# Which share of Sn replaced by Na brings SnO2 (rutile) to the wanted distance to the site's neighbours

At which share of Sn replaced by Na does SnO2 (rutile) reach a distance to the site's neighbours of 2.0584 Å, within 0.0090 Å? I worked this out with r2SCAN calculations in the unnamed plane-wave code. Runs are possible at 0, 6.25, 12.5 and 25 % and at no setting in between.

The first run, at 12.5 %, gave 2.2381 Å.

Too high, but with only one run I couldn't tell which way to move. A second run at 25 % gave 2.2414 Å.

Since the last step went the wrong way, I switched to 6.25 % on the other side and got 2.2126 Å.

Since the last step moved toward the target without reaching it, I continued to 0 % and got 2.0637 Å.

This lands close enough to the target of 2.0584 Å, and the search ended after four runs.